## Exercise: choosing from crystals of three elements by refractive index

We searched among 15 crystals of three elements for one with a refractive index of 1.50, within 0.04, calculating the refractive index of one candidate at a time with r2SCAN in the unnamed plane-wave code.

From earlier calculations, the band gap was available for all candidates, as shown here.

```
candidate	structure	band gap (eV)
ScTaO4	Cmc2_1	4.15
Sc2Si2O7	P2_1/m	5.12
Sc3BN4	Cmc2_1	1.15
SrTe2O6	Cmcm	2.57
ThNa2F6	P-62m	7.32
AlCuS2	I-42d	2.28
Ba3Nb2O8	R-3m	5.27
GeSiC2	P3m1	2.65
Li2BrCl	P4/mmm	6.45
ThSn2O6	P-31m	3.99
BaZnF4	Cmc2_1	5.44
KNbO3	R3m	2.75
Al2HgSe2	R-3m	1.72
Ga2BP3	Cmc2_1	1.42
YHO2	Pmn2_1	5.43
```

The choice was guided by earlier results for crystals of three elements: among them, a larger band gap mostly came with a lower refractive index. A first run was made for GeSiC2, giving 2.66. The last value exceeded the target, so ThNa2F6, with its larger band gap of 7.32 eV, was calculated next, giving 1.51. This crystal fell within the tolerance, so the search was complete after two runs.